## Matching the maximum zone-centre phonon frequency without LO shift of Al2Cu (antifluorite) to a goal through the biaxial strain in the (001) plane

We want to find the biaxial strain in the (001) plane at which Al2Cu (antifluorite) has a maximum zone-centre phonon frequency without LO shift of 287.7 cm⁻¹, give or take 2.0 cm⁻¹. To find it, we run r2SCAN calculations in VASP. The available settings are limited to -3, -2, -1 and 0 %.

The first calculation is done at -2 %. It comes out at 317.5 cm⁻¹. Too high so far. To see which way the value moves, we make a second run at -3 %, which gives 332.3 cm⁻¹. From a straight line through the previous two runs, the estimate is about 0.0 %. The next run is at 0 %, as near to it as we can get, giving 288.2 cm⁻¹. This lies within the tolerance around the target of 287.7 cm⁻¹, and the search stops after three runs.